Screening of crystals that contain silicon for a target density

The question addressed is which of 12 crystals that contain silicon has a density of 5.009 g/cm³, within 0.200 g/cm³. The density is calculated one candidate at a time with PET-MAD-S 1.6 in UPET 0.3.1. Each candidate is listed below with its mean atomic mass, which was known beforehand.

| candidate | structure | mean atomic mass (u) |
|---|---|---|
| BaSi2 | I4_1/amd | 64.50 |
| WMoSi2Ge2 | Amm2 | 80.20 |
| SiGe | P2/c | 50.36 |
| Zr2TaNbSi4 | Pmmm | 71.08 |
| Ti3TaZn2Si2 | Cmme | 63.94 |
| Si7Ge | P-4m2 | 33.65 |
| NbWSi3Ge | Pm | 72.27 |
| Si2Ge2SnC | Imm2 | 55.36 |
| Ti3SiC2 | P6_3/mmc | 32.62 |
| Si3CN4 | Pm | 19.04 |
| CoRuSi2 | P4mm | 54.04 |
| Si2PbN4 | Pm | 45.63 |

In choosing candidates, use is made of earlier results for crystals that contain silicon, in which a higher density was mostly found where the mean atomic mass was higher. A first calculation was made for Zr2TaNbSi4, giving 6.926 g/cm³. The last result lies above the target, which points to a crystal with a lower mean atomic mass. CoRuSi2, at 54.04 u, produces 7.493 g/cm³. With CoRuSi2, the result moved in the wrong direction, contrary to the rule of thumb. The mean atomic mass alone is evidently not decisive, and the search was carried on. Since the result was too high, Ti3SiC2 was chosen next for its lower mean atomic mass of 32.62 u. A value of 4.484 g/cm³ was obtained. From a straight line through the last two points, the target is expected at a mean atomic mass of about 36.36 u. The run was made for Si7Ge, whose mean atomic mass of 33.65 u is closest, giving 2.731 g/cm³. The result for Si7Ge moved away from the target, against the rule of thumb, so the mean atomic mass is evidently not all that counts. The search was continued. To bring the result up, a candidate with a higher mean atomic mass is needed. The next calculation is for SiGe, with a mean atomic mass of 50.36 u, and gives 4.952 g/cm³. This is the crystal that was looked for, and no further candidates are examined. In total, five runs were required.